The task: find the pressure at which GaBSbP (P3m1) has a minimum direct gap of 1.66 eV, to within 0.01 eV. Each run is an HSE06@PBE calculation in GPAW. Before these calculations, the structures had been relaxed with a different method, PBEsol. The choice is limited to 0, 1.5, 3 and 6 GPa, the only settings at which runs can be made.

A first run at 0 GPa gives 1.55 eV. The first result, taken at an end of the range, was too low. That leaves settings on one side only, so we go on with 3 GPa, which yields 1.66 eV. This is within the tolerance, so the search stops here.